# Screening crystals that contain selenium by band gap

Among 14 crystals that contain selenium, which has a band gap of 4.479 eV? We accept a deviation of 0.100 eV. The band gap comes from G0W0@PBE calculations in VASP, one candidate at a time. PBEsol was used for the relaxation that preceded these calculations.

The candidates and their known mean atomic mass are as follows.

| candidate | structure | mean atomic mass (u) |
|---|---|---|
| LiGaSe2 | P-3m1 | 58.7 |
| CaLi4Se2I2 | P4/mmm | 53.3 |
| Cs2Pt3Se2S2 | Fmm2 | 119.2 |
| Li4SeS | P4/mmm | 23.1 |
| CdPb2SeS2 | P-3m1 | 111.7 |
| Be2TeSe | P-4m2 | 56.1 |
| CsAu3Se2 | P-3m1 | 147.0 |
| KLiSe | P4/nmm | 41.7 |
| Ba4Te3Se | Pm-3m | 126.4 |
| In2SeS | Pmn2_1 | 85.2 |
| MgSe | wurtzite | 51.6 |
| RbLiSe | P4/nmm | 57.1 |
| GeSe2 | I-42d | 76.9 |
| TaTl3Se4 | I-43m | 138.7 |

Earlier results on crystals that contain selenium show mean atomic mass and band gap moving in opposite directions in most cases. So a higher mean atomic mass points to a smaller band gap.

First comes KLiSe, with a result of 4.256 eV.

The value is too low. Next comes Li4SeS, whose mean atomic mass is lower, at 23.1 u. It gives 4.469 eV.

So this crystal is the one. The search took two runs.